Tuning the work function of Ca2Sn (Pnma) by thickness of a film with (001) faces

The work function of Ca2Sn (Pnma) is to reach 2.425 eV, within 0.040 eV, by choice of the thickness of a film with (001) faces. Runs use PBE in Quantum ESPRESSO. The settings open to calculation are 4.8, 9.6, 14.4 and 19.2 Å, and no others.

The search starts at 9.6 Å, with a result of 3.094 eV. The result lies above the target, and a single run gives no direction. The run at 14.4 Å gives 3.202 eV.

Wrong direction. The next run, at 4.8 Å on the other side, gives 2.431 eV. The result is within the tolerance, and the search stops.

All runs described above are listed below in the order in which they were made.

```
thickness (Å)  work function (eV)
9.6                         3.094
14.4                        3.202
4.8                         2.431
```